This search asks at which pressure the volume per atom of Ba2ZrTiO6 (P4/mmm) reaches 13.116 Å³, within 0.050 Å³. PBEsol calculations in VASP 6.6.1 answer it. For this question, the data set offers runs at 0, 4, 8, 12 and 16 GPa and nowhere else.

A first run at 12 GPa returns 12.846 Å³. The value so far is too low. Since pressure lowers the volume per atom, the search moves to 8 GPa, which gives 13.089 Å³. The target, 13.116 Å³, is reached within the tolerance, and the search stops.